## The biaxial strain in the (001) plane that gives SiO2 (C2) a chosen minimum direct gap

At which biaxial strain in the (001) plane does the minimum direct gap of SiO2 (C2) reach 5.547 eV? A deviation of 0.008 eV is allowed. The runs use PBE in VASP. The settings at which a calculation may be performed are restricted to 0, +1, +2 and +3 %.

The first run is at 0 %. It gives 5.638 eV. The first value was too high. It came from a setting at the end of the range. Every other setting lies on the same side. We try +2 % and get 5.548 eV. This is within the tolerance. The search ends here.